Which of the 8 films that contain barium has an ionisation energy of 4.9 eV, within 0.1 eV? To answer this, candidates were calculated one after another with PBE0@PBE in GPAW. The structures were not relaxed in this step but had already been optimised with PBE.

Values of band gap for each candidate, taken from earlier calculations, are listed below.

\begin{tabular}{lrrr}
\hline
candidate & crystal structure & film & band gap (eV) \\
\hline
BaBrCl(100) & P4/nmm & 12.3 Å & 6.72 \\
BaCl2(111) & fluorite & 4.3 Å & 7.06 \\
BaLaGaO4(100) & I4mm & 7.9 Å & 4.30 \\
BaGa2As2(010) & P2\_1/c & 5.1 Å & 1.93 \\
Ba4In2Te2S5(100) & P4/mbm & 4.2 Å & 3.24 \\
BaSeS(010) & Cc & 4.9 Å & 3.50 \\
BaHgO2(11-20) & R-3m & 6.3 Å & 4.12 \\
BaSb2O6(11-20) & P-31m & 10.8 Å & 4.63 \\
\hline
\end{tabular}

In previous work on films that contain barium, crystals with a larger band gap were found for the most part to have a higher ionisation energy. This observation informed the order in which candidates were examined. BaLaGaO4(100) was calculated first, with an ionisation energy of 6.0 eV. To lower the value, a candidate with a smaller band gap was selected. Ba4In2Te2S5(100), with 3.24 eV, gave 5.5 eV. Joining the last two results by a straight line gives a band gap of approximately 1.97 eV for the target. The candidate nearest to this, BaGa2As2(010) (1.93 eV), returned 4.1 eV. The search was therefore concluded without a match. The results, taken together with the guiding rule, place the band gap of the sought crystal between 1.93 eV and 3.24 eV, whereas no remaining candidate lies in that interval. Of the crystals examined, Ba4In2Te2S5(100) came nearest, with 5.5 eV.